To find which of 10 crystals of space group I-4 reaches a formation energy of -1.520 eV/atom within 0.100 eV/atom, we ran r2SCAN+D3(BJ) calculations in the unnamed plane-wave code, one candidate at a time. The mean nearest-neighbour distance of each candidate was already known from earlier calculations and is listed below.

```
candidate,mean nearest-neighbour distance (Å)
LiIn2AgS4,2.4472
Zn2SiGeP4,2.2826
Zn2SiGeAs4,2.3855
Ga2CuAgSe4,2.4378
Zn2SiGeSb4,2.5998
AlGaCu2Te4,2.5764
ZrHfSiGeO8,1.7785
ZnCu2GeTe4,2.5632
YScV2O8,1.8130
CaMgAlAgS4,2.3732
```

For crystals of space group I-4, earlier results indicated that the formation energy is mostly higher where the mean nearest-neighbour distance is larger. The choice was guided by this.

The search began with YScV2O8. Its formation energy was -3.208 eV/atom. The value was below the target. We moved to a larger mean nearest-neighbour distance and took CaMgAlAgS4 (2.3732 Å), which gave -1.460 eV/atom. This was the crystal we were looking for, so the search ended after two runs.